Problem: at which biaxial strain in the (010) plane does the volume per atom of CoNiCu (C2) reach 10.749 Å³, to within 0.030 Å³? We answer this with EAM calculations in LAMMPS 22 Jul 2025. Keep in mind that calculations are available only at -4.5, -3, -1.5 and 0 %, so the answer has to be one of these settings.

At -1.5 %, the first calculation yields 11.058 Å³.

So far the result is too high. Recall that stretching a crystal usually gives it more volume. Following that, we try -4.5 % next and obtain 10.759 Å³.

That is close enough to the target of 10.749 Å³, and the search ends after two runs.